One by one, 12 crystals that contain tantalum are calculated with PBEsol in GPAW, with the goal of finding a band gap of 1.886 eV within 0.100 eV. The crystal structures entering these calculations had been relaxed with r2SCAN in a prior step. The known mean atomic mass of each candidate is shown below.

| candidate | mean atomic mass (u) |
|---|---|
| TaFePb2O6 (Pmm2) | 74.7 |
| TaNb2AlW4 (P4/mmm) | 141.1 |
| KTaO3 (cubic perovskite) | 53.6 |
| ScTaO4 (I-4m2) | 48.3 |
| TaNbO5 (Pm) | 50.6 |
| Ta2NbVC4 (Pmm2) | 69.2 |
| Sc2TaNbO8 (C222) | 41.0 |
| LiTaO3 (cubic perovskite) | 47.2 |
| ScTaO4 (Cmc2_1) | 48.3 |
| Ta3Ge2PbC2 (Cmm2) | 114.9 |
| TaWMo2 (P2/m) | 139.2 |
| ScTaSiGeO8 (I-4m2) | 37.9 |

Within crystals that contain tantalum, earlier results link a higher mean atomic mass to a smaller band gap in most cases, which offers a guide for the search. A first calculation on Ta2NbVC4 yields 0.000 eV. Since the value is too low, we move to a crystal with a lower mean atomic mass, namely ScTaSiGeO8 at 37.9 u. Its result is 3.552 eV. A linear estimate from the last two results suggests a mean atomic mass near 52.6 u. The closest remaining candidate is KTaO3, with 53.6 u, which yields 1.934 eV. That crystal meets the target within the tolerance, so the search concludes here, having taken three runs.